Calculations with r2SCAN+rVV10 in VASP were run to find the strain along [001] under uniaxial stress that brings the band gap of HfSeS (P2_1/m) to 1.08 eV, within 0.01 eV. Only the following settings are available for the runs: -1.6, -0.8, 0, +0.8 and +1.6 %.

The first run, at 0 %, gives 1.03 eV. Too low so far. A single run cannot show the direction, so the next run is at +1.6 %, which gives 1.08 eV. With this, the search is complete after two runs.